It was to be determined which of 8 crystals that contain bromine has a mean nearest-neighbour distance of 2.990 Å within 0.008 Å. Candidates were calculated one after the other using the unnamed plane-wave code at the PBEsol level.

The table below gives the previously known mean atomic mass of each candidate.

```
candidate     structure  mean atomic mass (u)
CaHfAsBr           Pmm2                  93.3
SrHgBr3             R3c                 105.6
Cs2AuPBr6        P4/mmm                  97.3
Cs4Sn4Br5Cl7         Pm                  82.7
CsCuBrCl2          Cmcm                  69.5
Na2SiI5Br          I4mm                  87.6
CaZrAsBr           Pmmm                  71.5
Cs2InPBr6        P4/mmm                  89.1
```

Since, for crystals that contain bromine, a higher mean atomic mass has mostly been accompanied by a larger mean nearest-neighbour distance in earlier results, candidates are chosen with this in view. Na2SiI5Br was calculated first, yielding a mean nearest-neighbour distance of 2.726 Å. Since the last result was too low, a candidate with a higher mean atomic mass was taken. For SrHgBr3 (105.6 u), 2.992 Å was obtained. The target of 2.990 Å is thus met within the tolerance, and the search is concluded after two runs.